Among 9 crystals that contain silicon, which one has a maximum zone-centre phonon frequency without LO shift of 273.01 cm⁻¹ to within 20.00 cm⁻¹? I find out by calculating candidates one by one with PET-OMAD-S, in UPET 0.3.1.

The mean atomic mass of each candidate is already known and is listed below.

| candidate | structure | mean atomic mass (u) |
|---|---|---|
| TaSi2Ge2C | Cm | 65.7 |
| NbWSi4 | Cmme | 64.8 |
| Ru4Si3Sn | R3 | 75.9 |
| HfMoSi | P3m1 | 100.8 |
| W2SiGeTe8 | Pmmm | 124.1 |
| Si3C | R3m | 24.1 |
| HfSi5C6 | R3 | 32.6 |
| HfTiWSi6 | P2 | 64.3 |
| Cd2Si | antifluorite | 84.3 |

I choose candidates with the help of earlier results for crystals that contain silicon: in these, the mean atomic mass and the maximum zone-centre phonon frequency without LO shift mostly move in opposite directions, so a higher mean atomic mass points to a lower maximum zone-centre phonon frequency without LO shift.

Beginning with TaSi2Ge2C, I get 812.00 cm⁻¹. That is too high, so I turn to a crystal with a higher mean atomic mass: W2SiGeTe8, whose mean atomic mass is 124.1 u. It gives 260.91 cm⁻¹. This is the crystal I was looking for.